# Control of minimum direct gap in Rb2GeSe3 (C2/m) by biaxial strain in the (001) plane

For Rb2GeSe3 (C2/m), we seek the biaxial strain in the (001) plane that yields a minimum direct gap of 3.17 eV to within 0.02 eV, by means of PBE0@PBE calculations in GPAW. Structural relaxation was carried out beforehand at the PBEsol level. The search is restricted to the discrete settings -1.5, 0, +1.5 and +3 %.

The first calculation, at 0 %, gives 3.24 eV. The value so far is above the target. To establish the direction of change, a second run is made at +1.5 %, returning 3.28 eV. The last two runs, joined by a straight line, indicate a setting of about −2.6 %. The nearest available choice is −1.5 %, returning 3.13 eV. The target of 3.17 eV lies between the results for the adjacent settings −1.5 % and 0 %, yet neither falls within the tolerance. The closer of the two is −1.5 %, at 3.13 eV, and linear interpolation places the target at approximately −1.0 %.